### Finding the biaxial strain in the (0001) plane at which CrFeO3 (R3c) reaches a chosen density

In this exercise we ask at which biaxial strain in the (0001) plane the density of CrFeO3 (R3c) reaches 5.226 g/cm³, within 0.008 g/cm³. We answer the question with PBE calculations in VASP 6.6.1. For this task, the runs have been set up at -1, 0, +1 and +2 % and at no other settings.

At +2 %, where we start, the calculation gives 5.128 g/cm³. Since the value is too low and stretching a crystal usually lowers its density, there is no need to test settings on the other side. The next run, at 0 %, produces 5.230 g/cm³. This meets the target of 5.226 g/cm³ within the tolerance, and the search is complete.